Using rigid-ion Morse in LAMMPS 22 Jul 2025, we search for the share of Ba replaced by Sr that gives BaO (rock salt) a lattice parameter a of 5.1841 Å, within 0.0200 Å. At settings other than 0, 25, 50, 75 and 100 %, no runs could be done.

Starting at 75 % gives a value of 5.2463 Å.

This is too high, and one run does not show which way to go, so a second run is made at 100 %. It gives 5.1453 Å. Settings 75 % and 100 % are neighbours, and their results bracket 5.1841 Å. Since neither result falls within the tolerance, no setting was found. The closest result, 5.1453 Å, belongs to 100 %. A linear estimate places the target at about 90 %.